This search looks for the biaxial strain in the (001) plane that gives InAuPdPt (Pmm2) a mean nearest-neighbour distance of 2.8420 Å, within 0.0010 Å. All runs use PET-OMat-S in UPET. Calculations can be done for -1, -0.5, 0, +0.5 and +1 % and for no other settings.

The first run is at 0 %. It gives 2.8513 Å. The result is too high. From physics, stretching a crystal usually moves its atoms apart. That points to −0.5 % as the next setting. −0.5 % gives 2.8448 Å. The change was in the right direction. A further step to −1 % gives 2.8387 Å. Result: no available setting fits. The target of 2.8420 Å falls between −1 % and −0.5 %. Neither result is within the tolerance. Best result: −0.5 %, with 2.8448 Å. A straight line between the two would hit the target near −0.73 %.